This search looks for the share of C replaced by P at which the lattice parameter a of GeC (zinc blende) comes to 4.57 Å, within 0.01 Å. Each run uses r2SCAN in VASP. Only the values 0, 6.25, 12.5 and 25 % can be sampled in the calculations.

At 12.5 %, the first run gives 4.68 Å. This is too high. One run does not show which way to go, so a second run is made at 25 %. It gives 4.81 Å. From a straight line through the last two points, the target lies at about 1.9 %. The run at 0 % gives 4.57 Å. This value is close enough to the target. The search is complete after three runs.